**Locating the biaxial strain in its plane at which WMoSe4 (single layer) attains a prescribed electron affinity**

This section follows a search for the biaxial strain in its plane that gives WMoSe4 (single layer) an electron affinity of 4.129 eV, within 0.030 eV, the electron affinity being calculated with PBE in PySCF 2.15.1. The crystal structures used here had been relaxed beforehand with LDA. At our disposal are runs at the settings 0, +1.5, +3 and +4.5 % and at no others, and it is within this set that the answer has to be found.

Starting at +3 %, one obtains 3.900 eV. Being too low, this calls for a change of setting, but its direction cannot be told from one run. A second run at +1.5 % gives 3.680 eV. On a linear estimate based on the last two runs the target lies at roughly +4.6 %. Of the settings available, +4.5 % comes closest, and there the result is 4.119 eV. With this value inside the tolerance, the search comes to an end.